I look among 10 crystals of the CdI2 type for one with a Fermi velocity of 3.204 ×10⁵ m/s, to within 0.200 ×10⁵ m/s. Each candidate is calculated in turn with HSE06 in the unnamed code.

I collect the mean nearest-neighbour distance of each candidate from earlier calculations in the table below.

| candidate | mean nearest-neighbour distance (Å) |
|---|---|
| AsTe2 | 2.9097 |
| NiTe2 | 2.5673 |
| Cu2Rh | 2.5729 |
| Hf2C | 2.2715 |
| Zr2N | 2.2662 |
| Cu2Ru | 2.5799 |
| Ti2N | 2.0801 |
| Mo2C | 2.0948 |
| Cu2Ir | 2.5788 |
| Hf2N | 2.2586 |

My choice follows earlier results for crystals of the CdI2 type, in which a larger mean nearest-neighbour distance mostly came with a higher Fermi velocity. First candidate: Cu2Rh. Its Fermi velocity comes out as 5.915 ×10⁵ m/s. Since the value is too high, I pick Hf2N, whose mean nearest-neighbour distance is smaller at 2.2586 Å. Result: 4.140 ×10⁵ m/s. A straight line through the last two results puts the target at a mean nearest-neighbour distance of about 2.0929 Å. Of the candidates left, Mo2C is nearest (2.0948 Å), and it gives 7.717 ×10⁵ m/s. Mo2C does not follow the guide: its result is further off. So mean nearest-neighbour distance is not the only thing that matters, and I continue. Since the value is too high, I pick Ti2N, whose mean nearest-neighbour distance is smaller at 2.0801 Å. Result: 3.084 ×10⁵ m/s. This is the crystal sought. Search finished after four runs.